### Finding the biaxial strain in the (0001) plane that gives Ge3N4 (P6_3/m) a chosen volume per atom

Which biaxial strain in the (0001) plane gives Ge3N4 (P6_3/m) a volume per atom of 12.14 Å³, within 0.02 Å³? To find out, we calculate the volume per atom with PET-OMAD-S in UPET at several settings. Only the settings -1.5, -1, -0.5 and 0 % are open to calculation, and no values in between can be tried.

The search opens with a run at -0.5 %, which gives 12.27 Å³. So far the value is too high. Physics gives a clear hint here: stretching a crystal usually gives it more volume. Following that hint, we move to -1 % and obtain 12.18 Å³. Right direction, not far enough. At -1.5 %, one step further, the result is 12.09 Å³. Linear interpolation between -1.5 % and -1 % suggests the target of 12.14 Å³ would be reached at about -1.22 %, but that is not one of the available settings. Neither -1.5 % nor -1 % lands within the tolerance. The closer one is -1 %, which gives 12.18 Å³.